The gap between filled and empty levels of SiO2 (C2/c) as a function of the share of O replaced by Br

We seek the share of O replaced by Br at which SiO2 (C2/c) has a gap between filled and empty levels of 3.372 eV. A deviation of 0.040 eV is accepted. The gap between filled and empty levels is calculated with HISS, using the unnamed code. The choice of setting is limited. A run can be made at 0, 2.78, 4.17 and 8.33 % only.

A first calculation at 2.78 % yields 3.456 eV. The value is too high, but one run gives no direction. A further run at 4.17 % is needed. It yields 3.357 eV.

The result is close enough to 3.372 eV. The search is complete after two runs. By interpolation, the setting for exactly 3.372 eV is about 3.96 %.